Cd2SeS (P3m1): share of Se replaced by Te required for a specified Debye temperature

Calculations with PBE in the unnamed code are used to find the share of Se replaced by Te at which Cd2SeS (P3m1) has a Debye temperature of 182.7 K, within 1.0 K. The workflow accepts 0, 33.3, 66.7 and 100 % as settings and no others.

The search starts at 33.3 %, where the result is 189.6 K. The value is above the target, and the direction is not yet known. A second run is made at 100 %, giving 173.9 K.

Drawing a straight line through the last two results puts the target near 63 %. The next run uses 66.7 % and gives 183.2 K. That lies within the tolerance, which ends the search.

The following table records every run in the sequence in which it was carried out.

| share replaced (%) | elastic Debye temperature (K) |
|---|---|
| 33.3 | 189.6 |
| 100 | 173.9 |
| 66.7 | 183.2 |